# Finding a wanted band gap among crystals of two elements

In this section I look among 9 crystals of two elements for one whose band gap is 4.52 eV, to within 0.10 eV. Each candidate was calculated in turn with PBE0, using PySCF. The crystal structures used here had previously been relaxed with LDA. The candidates and their known mean atomic masses are as follows.

| candidate | structure | mean atomic mass (u) |
|---|---|---|
| SiSn | Pmma | 73 |
| AlSb | zinc blende | 74 |
| CaS | rock salt | 36 |
| SiGe3 | P6_3mc | 61 |
| CaTe | rock salt | 84 |
| CaSe | rock salt | 60 |
| SiSn | wurtzite | 73 |
| GaSb | zinc blende | 96 |
| CaO | rock salt | 28 |

For crystals of two elements, previous results indicate that the band gap is mostly smaller when the mean atomic mass is higher. This tells me which candidate to take next.

The first candidate is SiSn (Pmma), with a band gap of 0.20 eV. Since the value falls short of the target, the next candidate should have a lower mean atomic mass. I chose CaO (28 u) and obtained 6.38 eV. A linear estimate from the last two results places the target near a mean atomic mass of 42 u. The closest remaining candidate is CaS (36 u), which gives 4.52 eV. With this, I have found the crystal sought. The search took three runs.